**A crystal with a target band gap among crystals that contain gallium**

The target is a band gap of 1.05 eV, within 0.10 eV, among 13 crystals that contain gallium. Each candidate's band gap is calculated in turn with PBEsol in VASP 6.6.1. For each candidate, the mean nearest-neighbour distance is known from previous calculations:

```json
[
  {"candidate": "GaInSb2 (Ima2)", "mean nearest-neighbour distance (Å)": 2.697},
  {"candidate": "Nb4AlGa3 (Pmmm)", "mean nearest-neighbour distance (Å)": 2.801},
  {"candidate": "GaIn2As2N (Cm)", "mean nearest-neighbour distance (Å)": 2.204},
  {"candidate": "Al3Ga2B3N8 (Pm)", "mean nearest-neighbour distance (Å)": 1.702},
  {"candidate": "GaAlP2 (Pm)", "mean nearest-neighbour distance (Å)": 2.360},
  {"candidate": "AlGa (Pnma)", "mean nearest-neighbour distance (Å)": 2.643},
  {"candidate": "GaIn5BiP5 (Pmm2)", "mean nearest-neighbour distance (Å)": 2.544},
  {"candidate": "Li2AlGaSe4 (I-4)", "mean nearest-neighbour distance (Å)": 2.432},
  {"candidate": "Al3Ga5As4P4 (R3m)", "mean nearest-neighbour distance (Å)": 2.393},
  {"candidate": "Ga4SbAs2P (I-42m)", "mean nearest-neighbour distance (Å)": 2.421},
  {"candidate": "Al6GaSbAs6 (Cm)", "mean nearest-neighbour distance (Å)": 2.471},
  {"candidate": "Ga2AsP (P-4m2)", "mean nearest-neighbour distance (Å)": 2.388},
  {"candidate": "GaIn3BiAs3 (Amm2)", "mean nearest-neighbour distance (Å)": 2.627}
]
```

Among crystals that contain gallium, a larger mean nearest-neighbour distance has mostly gone with a smaller band gap in earlier results. That guided the choice here.

The first candidate is Al3Ga2B3N8, with a band gap of 3.51 eV.

The result is above the target, so I took Ga2AsP, with a larger mean nearest-neighbour distance of 2.388 Å. It gives 1.05 eV.

So this crystal is the one that was wanted, and no further candidates need to be checked.